For SnPb4Te2S3 (I4mm), the question is which biaxial strain in the (001) plane brings the volume per atom to 28.6 Å³, within 0.1 Å³. This is answered by calculations with LDA in VASP 6.6.1. Runs are limited to -1.5, 0, +1.5 and +3 %, and no intermediate settings are available.

We begin at +3 %, which gives 29.4 Å³. So far the value is too high. It is known that stretching a crystal usually gives it more volume. The search therefore moves to +1.5 %, which gives 28.6 Å³. The result is within the tolerance of the target value, so no further runs are needed.